## GaN (wurtzite): strain along [0001] under uniaxial stress required for a target mean nearest-neighbour distance

We seek the strain along [0001] under uniaxial stress at which the mean nearest-neighbour distance of GaN (wurtzite) reaches 1.9467 Å within 0.0005 Å, using calculations with PBEsol in VASP. The accessible settings are limited to -1.6, -0.8, 0, +0.8 and +1.6 %.

The first run, at 0 %, gives 1.9450 Å.

As stretching a crystal usually moves its atoms apart and the result so far is too low, the search moves to +0.8 %, giving 1.9467 Å.

This meets the target within tolerance, which ends the search.